This brief searches 15 crystals that contain sulfur for one whose band gap is 1.474 eV, to within 0.070 eV. Each candidate is calculated in turn with HSE06@PBE, using GPAW 26.7.0. The crystal structures had been relaxed with PBE before these calculations.

The known values of the mean atomic mass for all candidates are as follows.

| candidate | mean atomic mass (u) |
|---|---|
| K4GeCS6 (P-62m) | 36.1 |
| KLiS2 (P3m1) | 27.5 |
| MgZnS2 (R-3m) | 38.5 |
| Ba4HgSnS6 (P-3m1) | 88.4 |
| CsRbGa2S4 (C2) | 60.8 |
| MgPbSeS (R3m) | 85.6 |
| Mg5CdTe3Se2S (Cm) | 67.2 |
| ZnCd3Te2S2 (Pm) | 90.2 |
| ZnPb2Se2S (Cm) | 111.6 |
| InS (I4/mcm) | 73.4 |
| MgCdS2 (R-3m) | 50.2 |
| SiSn3S8 (C2) | 53.4 |
| Cd8Te3Se2S3 (Pm) | 96.0 |
| Mg3ZnSe2S2 (I4/mmm) | 45.0 |
| ZnPbS2 (R3m) | 84.2 |

Within crystals that contain sulfur, those with a higher mean atomic mass have mostly shown a smaller band gap in earlier results, and this guides the search. We start with Mg5CdTe3Se2S, which gives 2.134 eV. Too high. A higher mean atomic mass should help, so MgPbSeS (85.6 u) comes next and yields 1.301 eV. A linear estimate from the last two results places the target near a mean atomic mass of 81.8 u. The closest remaining candidate is ZnPbS2 (84.2 u), which yields 1.514 eV. The result is close enough to 1.474 eV, so this crystal is the one the search was looking for.